The question to be answered is which of 13 crystals of two elements has a minimum direct gap of 2.78 eV, within 0.30 eV. The minimum direct gap is calculated for one candidate at a time with r2SCAN+rVV10 in VASP. The geometries were taken from an earlier relaxation carried out with r2SCAN+D3(BJ).

The search is guided by the mean atomic mass, which is known for each candidate and given in the table below.

```
candidate  structure  mean atomic mass (u)
As2S3           Pnma                 49.20
BiCl            C2/m                122.22
SnF4            C2/c                 38.94
RuO4            C2/c                 33.01
PbF4          I4/mmm                 56.64
SnS2            R-3m                 60.94
SnF4          I4/mmm                 38.94
CF4             C2/c                 17.60
AsS           P2_1/c                 53.49
SnO           Pmn2_1                 67.35
GeF4            C2/c                 29.72
WS2         P6_3/mmc                 82.65
SiF4            C2/c                 20.82
```

Among crystals of two elements, a higher mean atomic mass has mostly been found to go with a smaller minimum direct gap. The choice of candidates is guided accordingly.

The search is begun with SnO, for which 2.33 eV is obtained. This is too low, so a crystal with a lower mean atomic mass is taken next: SnS2, whose mean atomic mass is 60.94 u. It gives 1.98 eV. The outcome for SnS2 moves away from the target, so the mean atomic mass is seen to be an imperfect guide. The search is continued with the remaining candidates. As the result is too low, AsS is taken next, its mean atomic mass of 53.49 u being lower. The calculation gives 1.99 eV. A value below the target calls for a crystal with a lower mean atomic mass. The choice falls on As2S3 (49.20 u), which yields 1.38 eV. For As2S3, the value departs from the target instead of approaching it, which shows that the mean atomic mass is not the only factor. The search goes on. As the result is too low, RuO4 is taken next, its mean atomic mass of 33.01 u being lower. The calculation gives 2.65 eV. Since the target of 2.78 eV is met within the tolerance, this crystal is taken as the answer.